## Finding the thickness of a film with (100) faces that gives KCdSb (P4/nmm) a target ionisation energy

Using GPAW at the PBEsol level, we searched for the thickness of a film with (100) faces giving KCdSb (P4/nmm) an ionisation energy of 3.194 eV, within 0.002 eV. Relaxation of the structures had been done with r2SCAN ahead of these runs. Calculations can only be run at the following settings: 4.8, 9.6, 14.4 and 19.2 Å.

We started at 9.6 Å, which gives 3.151 eV. Too low, but a single run gives no direction, so we added a run at 14.4 Å. It gives 3.195 eV. That is within the tolerance of the target, so the search stops here.